Selection by volume per atom among crystals of space group Pccn that contain oxygen

Which of 8 crystals of space group Pccn that contain oxygen has a volume per atom of 13.756 Å³, within 0.100 Å³? The volume per atom is calculated with PBEsol in VASP, one candidate at a time. The mean atomic mass of each candidate is already known:

| candidate | mean atomic mass (u) |
|---|---|
| CO2 | 15 |
| Bi2O3 | 93 |
| SiO2 | 20 |
| Y2O3 | 45 |
| GeO2 | 35 |
| As2O3 | 40 |
| Sb2O3 | 58 |
| SnO2 | 50 |

In earlier results for crystals of space group Pccn that contain oxygen, the volume per atom is mostly larger where the mean atomic mass is higher. Candidates are chosen accordingly.

1. For Sb2O3, the first candidate, the volume per atom is 16.178 Å³.
2. To bring the value down, As2O3 with a lower mean atomic mass (40 u) is calculated next: 15.477 Å³.
3. This is too high, so a crystal with a lower mean atomic mass comes next: SiO2, with 20 u. It gives 13.799 Å³.

This crystal meets the target 13.756 Å³ within the tolerance and ends the search after three runs.